### What biaxial strain in the (111) plane gives FeSi (P2_13) the minimum optical phonon frequency we are after

The question was at which biaxial strain in the (111) plane the minimum optical phonon frequency of FeSi (P2_13) reaches 204.26 cm⁻¹, to within 0.60 cm⁻¹. I've tried to answer it with PBEsol calculations in VASP. I should mention that I'm limited to -1, 0, +1 and +2 %, and runs at any other setting aren't possible.

At 0 %, the starting point, the result was 212.59 cm⁻¹.

That is above the target. To see which way the value moves, a second run was needed, and at +2 % it gave 204.34 cm⁻¹. That falls within the tolerance, so no further runs were needed.